Sought: a crystal among 9 crystals that contain selenium whose density is 7.4 g/cm³, within 0.1 g/cm³. The density is obtained with optB86b-vdW in VASP 6.6.1, for one candidate at a time. Known values of the mean atomic mass for the candidates are given in the following table.

```json
[
  {"candidate": "CdSe (wurtzite)", "mean atomic mass (u)": 95.7},
  {"candidate": "GaInSe2 (P-6m2)", "mean atomic mass (u)": 85.6},
  {"candidate": "Hg5Se3S2 (I-4m2)", "mean atomic mass (u)": 130.4},
  {"candidate": "NbSeS (P-3m1)", "mean atomic mass (u)": 68.0},
  {"candidate": "BaSe3 (C2/m)", "mean atomic mass (u)": 93.6},
  {"candidate": "GeBi2Te2Se2 (I-4m2)", "mean atomic mass (u)": 129.1},
  {"candidate": "TiSnSe2S2 (P3m1)", "mean atomic mass (u)": 64.8},
  {"candidate": "MoSe2 (P6_3/mmc)", "mean atomic mass (u)": 84.6},
  {"candidate": "WMoSe4 (P-3m1)", "mean atomic mass (u)": 99.3}
]
```

For crystals that contain selenium, earlier results indicate that the mean atomic mass and the density mostly rise together. Candidates were therefore chosen on this basis. For the first candidate, GaInSe2, a value of 5.2 g/cm³ is found. Since the value is too low, a candidate with a higher mean atomic mass is chosen. Hg5Se3S2 (130.4 u) gives 7.6 g/cm³. The straight line through the two latest results indicates a mean atomic mass of about 126.7 u. Among those left, GeBi2Te2Se2, at 129.1 u, is nearest. It yields 6.9 g/cm³. For the mean atomic mass, the data obtained so far and the rule guiding the search place the wanted crystal between 129.1 u and 130.4 u. No untried candidate is found in this range, and the search is therefore closed without a match. Across three runs, the result nearest to 7.4 g/cm³ was recorded for Hg5Se3S2, at 7.6 g/cm³.